Problem: at which pressure does the density of CoRuSi4 (P4/mmm) reach 5.550 g/cm³, within 0.020 g/cm³? Calculations with PBE in Quantum ESPRESSO answer this. Only the following settings are available for calculation: 0, 4, 8, 12 and 16 GPa.

A first calculation at 0 GPa returns 5.420 g/cm³.

The value so far is too low. Since pressure raises the density, the next run uses 4 GPa. It gives 5.542 g/cm³. The deviation from the target 5.550 g/cm³ is within the tolerance. The search ends here.